Working out the pressure needed for a given minimum direct gap in KF (rock salt)

We wanted to find the pressure at which KF (rock salt) had a minimum direct gap of 7.2 eV, give or take 0.1 eV. For that we ran PBEsol in PySCF 2.15.1. Before any of this, the crystal structures had been relaxed with r2SCAN. Only the settings 0, 2.5, 5, 7.5 and 10 GPa are admissible for the calculations.

Our first try was at 0 GPa, which came out at 6.2 eV. That first run, at the outermost setting, gave a value that was too low. Nothing lay past it, so we went the other way to 2.5 GPa, and the result was 6.5 eV.

The linear estimate from the last two runs put the target at about 8.3 GPa, so we went to 7.5 GPa, the nearest available setting. That gave 7.0 eV. A straight line through the last two runs reached the target at about 9.5 GPa. The nearest setting available was 10 GPa, and it gave 7.2 eV. So 10 GPa did it, with 7.2 eV.